Using PET-OMat-S in UPET, I searched for the biaxial strain in the (0001) plane that gives Ba2LaSbO6 (R-3) a density of 6.37 g/cm³, within 0.01 g/cm³. Only the settings -1.5, -1, -0.5 and 0 % can be calculated here.

I start at -1.5 %, which gives 6.40 g/cm³.

Because stretching a crystal usually lowers its density and the current value is too high, the next setting to try is -0.5 %. It gives 6.34 g/cm³.

A linear estimate gives about -1.00 %. The nearest setting to that is -1 %, where the result is 6.37 g/cm³.

This falls within the tolerance, so I ended the search.

Here is the complete set of runs, in the sequence in which I performed them.

```
strain (%),density (g/cm³)
-1.5,6.40
-0.5,6.34
-1,6.37
```